Films that contain silicon: picking one by its work function

Out of 12 films that contain silicon, we look for one with a work function of 5.15 eV, within 0.08 eV, and compute the work function one candidate at a time with r2SCAN in the unnamed plane-wave code. Here is the mean nearest-neighbour distance for each candidate, taken from earlier calculations.

```
candidate	crystal structure	film	mean nearest-neighbour distance (Å)
Ba5LaAl4Si4(010)	–	10 Å, La at the surface	2.8620
Hf13Ti2Si10(101)	–	8 Å, Ti at the surface	2.5880
CaCo2Si2(100)	–	10 Å, Co at the surface	2.3747
CaSiGe(11-20)	R3m	11.8 Å	2.6052
CoSi2(111)	fluorite	15.5 Å	2.2882
SrSi2(001)	P4_332	6.5 Å	2.6248
W2MoSi6(001)	C222	6.6 Å	2.5106
PdSi(100)	Pnma	11.1 Å	2.4115
ZrNi2Si2(100)	I4/mmm	9.3 Å	2.3422
Ti2MoSi6(001)	C222	12.9 Å	2.5434
Ti3MoSi2C6(100)	C2	14.5 Å	1.9103
Ta2NbSi2Ge4(001)	–	13 Å, Ge at the surface	2.6188
```

If we look at earlier results for films that contain silicon, a larger mean nearest-neighbour distance mostly comes with a smaller work function. We choose the next candidate with that in mind. We start with Ba5LaAl4Si4(010), and its work function comes out at 3.03 eV. Since we're below the target, we try CoSi2(111), with its smaller mean nearest-neighbour distance of 2.2882 Å. It gives 5.25 eV. We take a linear estimate through the last two results: a mean nearest-neighbour distance of about 2.3140 Å. The best match left is ZrNi2Si2(100), at 2.3422 Å, which gives 4.60 eV. Look at what the three runs give us. Together with the search rule, they say the crystal we want has a mean nearest-neighbour distance between 2.2882 Å and 2.3422 Å, with 5.15 eV as the aim. No candidate we have not tried yet lands in that range, so the search stops here. The nearest value belongs to CoSi2(111), at 5.25 eV.